## The pressure at which LaAlO3 (R-3c) reaches a given c-axis lattice thermal conductivity at 300 K

Task: find the pressure at which LaAlO3 (R-3c) has a c-axis lattice thermal conductivity at 300 K of 13.56 W/(m K), within 0.20 W/(m K). The runs use PET-MAD-S 1.6 in UPET 0.3.1. The available settings are 0, 2, 4 and 8 GPa, and no others.

First run: 0 GPa. Result: 11.62 W/(m K).

The first value was too low, and it came from an end setting. Only one direction is open. The next run uses 4 GPa and gives 13.60 W/(m K).

That is close enough. The search took two runs.